In this section I look for the share of Ga replaced by Al that brings the maximum zone-centre vibration frequency of GaIr (CsCl type) to 296.1 cm⁻¹, within 6.0 cm⁻¹, with calculations done in UPET at the PET-OMAD-S level. Only the settings 0, 25, 50, 75 and 100 % were available for the runs.

Starting at 100 %, the calculation returns 337.7 cm⁻¹. Run one used an end setting and came out too high. That leaves settings on one side only. Next is 75 %, which gives 330.0 cm⁻¹.

The last step went in the right direction but not far enough, so the next run was made further on at 25 %, which gives 293.1 cm⁻¹. Since this result lies within the tolerance, the search was complete after three runs. Interpolation between the runs places exactly 296.1 cm⁻¹ at roughly 29.1 %.